# Biaxial strain in the (001) plane needed for a chosen strain normal to the plane in Al3Pt5 (Pbam)

At which biaxial strain in the (001) plane does the strain normal to the plane of Al3Pt5 (Pbam) reach 2.32 %, within 0.30 %? Calculations with PBEsol in VASP are used to find out. The available settings are limited to -2.4, -1.2, +1.2 and +2.4 %.

The search opens with a run at -2.4 %. The result is 2.88 %. -1.2 % comes next, because the value is too high and a crystal that is stretched in a plane usually gets thinner across it. This run gives 1.40 %. No setting hits the target. -2.4 % and -1.2 % are neighbouring settings whose results bracket 2.32 %, but neither is within tolerance. The closer one is -2.4 %, at 2.88 %, and a straight line between the two results crosses 2.32 % at about -1.9 %.